We want to find the biaxial strain in its plane at which WSe2 (single layer) has an electron affinity of 3.739 eV, within 0.010 eV. The runs are done with r2SCAN+rVV10, using VASP 6.6.1. The calculations are limited to a fixed set of settings, namely -0.5, 0, +0.5 and +1 %, and no values in between are available.

We begin at -0.5 % and obtain 3.565 eV.
The first run used a setting at one end of the available range, and its value came out too low. Only settings on one side remain, so the next run uses +0.5 %. It gives 3.742 eV.
The result is close enough to the target of 3.739 eV, and no further runs are needed.